To find the biaxial strain in the (001) plane that brings the minimum direct gap of TaPb2BiO6 (Amm2) to 2.549 eV (tolerance 0.020 eV), we ran a series of HSE06@PBE calculations in GPAW 26.7.0. For the geometries, we relied on an earlier relaxation with PBEsol. Within this study, runs can be made at -2.25, -1.5, -0.75 and 0 % and at no other setting.

Starting from 0 %, we obtain 2.804 eV. -1.5 % was tried next, because the first run, made at the end of the range of settings, gave a value that was too high and left candidates on one side only. It gave 2.562 eV. After two runs, the setting -1.5 % gives 2.562 eV, which meets the target of 2.549 eV.